### Screening of films that contain antimony for a specified ionisation energy

Among 13 films that contain antimony, the crystal with an ionisation energy of 5.28 eV, within 0.07 eV, was searched for by calculating candidates individually with PBE in the unnamed plane-wave code. Earlier calculations provide the mean nearest-neighbour distance of each candidate. These are collected in the following table.

```
candidate           crystal structure    film  mean nearest-neighbour distance (Å)
Al3In2Sb5(11-20)                  R3m   9.0 Å                                2.719
AlGa2In2Sb5(11-20)                R3m   4.5 Å                                2.700
BiSbSe3(100)                     Pnma  17.4 Å                                2.722
Sb2As2Te3S3(010)                 C2/m   6.0 Å                                2.511
Ga2SbAs(11-20)                   P3m1   4.2 Å                                2.483
AuGe2SbTe5(11-20)                P3m1   4.3 Å                                2.723
KSbSe2(001)                      P2/c   6.3 Å                                2.743
In3Sb2As(010)                    Imm2   6.9 Å                                2.761
BaSb2O6(11-20)                  P-31m   8.1 Å                                2.038
In4SbAs3(11-20)                  P3m1   8.9 Å                                2.675
In6SbAs2P3(10-10)                P31m  13.0 Å                                2.602
Ba3SbN(11-20)                P6_3/mmc   7.6 Å                                2.819
BaSrPt2Sb6(110)                  Amm2   5.3 Å                                2.800
```

Earlier data for films that contain antimony suggest that the mean nearest-neighbour distance and the ionisation energy vary in opposite directions: where the mean nearest-neighbour distance is larger, the ionisation energy is mostly lower. The choice of candidates followed this pattern.

The first candidate, Al3In2Sb5(11-20), gave an ionisation energy of 4.76 eV. With the result below the target, the search moved to In6SbAs2P3(10-10), whose mean nearest-neighbour distance is smaller at 2.602 Å, and obtained 4.93 eV. Since the value was too low, Sb2As2Te3S3(010) was calculated next, its mean nearest-neighbour distance of 2.511 Å being smaller. The result was 4.73 eV. Against expectation, Sb2As2Te3S3(010) took the value further from the target. The mean nearest-neighbour distance therefore does not determine the outcome on its own, and the search proceeded. With the result below the target, the search moved to Ga2SbAs(11-20), whose mean nearest-neighbour distance is smaller at 2.483 Å, and obtained 5.24 eV. As the value lies within the tolerance, this is the crystal sought, found after four runs.